### Which biaxial strain in the (001) plane gives NiRuSiGe (Pm) the desired density

For NiRuSiGe (Pm), we search for the biaxial strain in the (001) plane that gives a density of 8.17 g/cm³ within 0.01 g/cm³. The runs use PBE in the unnamed plane-wave code. Calculations are available only at -3, -2, -1 and 0 %.

A first run at 0 % yields 7.91 g/cm³. The value so far is too low. Since stretching a crystal usually lowers its density, the next run uses -2 %. It gives 8.09 g/cm³. Drawing a straight line through the last two results points to about -2.9 %. At the nearest setting, -3 %, the result is 8.17 g/cm³. This is within the tolerance of the target, so the search stops.

The runs are summarized below in the order performed.

```json
[
  {"strain (%)": 0, "density (g/cm³)": 7.91},
  {"strain (%)": -2, "density (g/cm³)": 8.09},
  {"strain (%)": -3, "density (g/cm³)": 8.17}
]
```